## Search among films with (11-20) faces for a target ionisation energy

Among 9 films with (11-20) faces, one with an ionisation energy of 5.43 eV within 0.02 eV is searched for. Each candidate is calculated in turn with r2SCAN using GPAW 26.7.0. Earlier calculations give the following values of band gap for the candidates.

```
candidate,crystal structure,film,band gap (eV)
KNO3(11-20),R3m,11.0 Å,3.551
CsLuS2(11-20),R-3m,4.0 Å,3.380
ZnCdTeSe(11-20),R3m,6.5 Å,1.948
Ga2BAs3(11-20),P3m1,5.8 Å,0.279
In3AsP2(11-20),P3m1,6.3 Å,0.855
B3SbAs2(11-20),P3m1,3.5 Å,1.372
Ga3AlAs4(11-20),P3m1,8.0 Å,1.780
ZnHgTeS(11-20),P3m1,8.6 Å,1.560
ZrSiC2(11-20),R3m,6.6 Å,0.918
```

Earlier results for films with (11-20) faces show that those with a larger band gap mostly have a higher ionisation energy. This is used to guide the choice of candidates. An ionisation energy of 6.41 eV is obtained for KNO3(11-20), the first candidate. Too high. A smaller band gap is chosen next, that of ZnCdTeSe(11-20) (1.948 eV), which yields 5.68 eV. From a straight line through the two latest results, a band gap of about 1.399 eV is expected. Of the remaining crystals, B3SbAs2(11-20) (1.372 eV) is nearest, giving 5.43 eV. With three runs made in total, this crystal is identified as the one sought.